Candidates: 16 crystals that contain magnesium. Wanted: a formation energy of -1.301 eV/atom, allowing 0.100 eV/atom. Each is calculated in turn with PBE in CP2K 2026.2.

Table of mean nearest-neighbour distances for the candidates, taken from earlier calculations:

```
candidate	mean nearest-neighbour distance (Å)
Ca2MgCdF8 (Pmm2)	2.28
LiMgPdSn (F-43m)	2.84
Mg3Se2S (I-4m2)	2.56
LuMg6Hf (P-6m2)	3.17
Mg6SiGe2 (Immm)	2.79
MgCd3 (R-3m)	3.07
MgSiAs2 (I-42d)	2.46
MgAg (R-3m)	2.94
LiMgOs2O6 (R32)	1.96
MgPb2SeS2 (I4/mmm)	2.74
RbMgScN2 (P-4m2)	2.35
LuYMgOs (F-43m)	3.03
Mg2Al5 (I4/mmm)	2.89
MgSi2GeP4 (I-4)	2.35
BaMgTi2O6 (R3m)	1.97
MgSiO3 (Ibam)	1.70
```

Past results for crystals that contain magnesium: where the mean nearest-neighbour distance is larger, the formation energy is mostly higher too. Choosing candidates on that basis. Started with MgPb2SeS2. Its formation energy comes out at -0.752 eV/atom. That is above the target. Moved to a smaller mean nearest-neighbour distance with Mg3Se2S, at 2.56 Å. Result: -1.240 eV/atom. This crystal meets the target of -1.301 eV/atom. Search ended after two runs.